The aim here is to find the pressure that gives Nb (bcc) a Fermi velocity of 5.744 ×10⁵ m/s, within 0.010 ×10⁵ m/s. I ran the calculations with vdW-DF-cx in Quantum ESPRESSO 7.5. The settings are limited to 0, 2, 4 and 6 GPa, so any run has to use one of them.

The search began at 0 GPa, with a result of 5.720 ×10⁵ m/s. My first run used a setting at one end of the available range, and its value was already too low. That left only the settings on one side, so I ran 4 GPa next, which gave 5.845 ×10⁵ m/s.

Since the target falls between the runs at 0 GPa and 4 GPa, I chose 2 GPa, between the two. It gave 5.784 ×10⁵ m/s. No setting met the tolerance. The target of 5.744 ×10⁵ m/s lies between the results for 0 GPa and 2 GPa, which are neighbouring settings, but neither result is close enough. The closer of the two is 0 GPa, at 5.720 ×10⁵ m/s. A straight line between the two results reaches the target at about 0.8 GPa.